**Selecting a crystal by band gap from crystals that contain sulfur**

I searched 10 crystals that contain sulfur for a band gap of 0.67 eV within 0.06 eV. The band gap of each candidate was computed individually with WC in ABINIT. The structures used here had previously been relaxed with r2SCAN. The search draws on the known mean atomic mass of each candidate, given in this table.

| candidate | structure | mean atomic mass (u) |
|---|---|---|
| GaAgSeS | I2_12_12_1 | 72.16 |
| MgCdSeS | Pmm2 | 61.94 |
| ZnCdSeS | Pmm2 | 72.21 |
| Hg4Se3S | P3m1 | 133.92 |
| HgPbS2 | P3m1 | 117.98 |
| CdHgTeS | P3m1 | 118.16 |
| BeCu2SiSeS3 | Cm | 42.42 |
| TiMoS3 | P2_1/m | 48.00 |
| CsCu3S2 | P-3m1 | 64.61 |
| AlGaS3 | R3c | 38.58 |

For crystals that contain sulfur, earlier results indicate that the band gap is mostly smaller where the mean atomic mass is higher. I chose the candidates accordingly.

I began with BeCu2SiSeS3, which gave 1.21 eV. With the result too high, a higher mean atomic mass was called for, and GaAgSeS (72.16 u) came next, giving 0.64 eV. With this result inside the tolerance, this crystal is the one sought, found after two runs.